### Adjusting number of layers to bring WMoSe4 (Pmmn) to a target band gap

Target for WMoSe4 (Pmmn): a band gap of 1.5 eV, within 0.1 eV. I vary the number of layers and calculate each setting with PBE+D3(BJ) in the unnamed plane-wave code. My calculations are restricted to 1, 2, 3 and 5 layers, so the answer has to come from those runs.

Starting point: 2 layers, giving 1.2 eV.

That is too low, and one run does not tell me which way to move, so I try 1 layer next. It gives 1.5 eV.

That is within the tolerance, so I stop here after two runs.